Finding the right strain along [11-20] under uniaxial stress for a target volume per atom of ZnTe (P6_3mc)

For ZnTe (P6_3mc), which strain along [11-20] under uniaxial stress brings the volume per atom to 27.91 Å³, give or take 0.01 Å³? We find out by running PBEsol in GPAW. Only the settings -0.75, 0, +0.75 and +1.5 % can actually be computed here.

Starting at 0 %, we obtain 27.73 Å³.

The current value is too low. From physics, stretching a crystal usually gives it more volume, so the search moves on to +1.5 %. The result is 27.91 Å³. That meets the target, so we stop after two runs.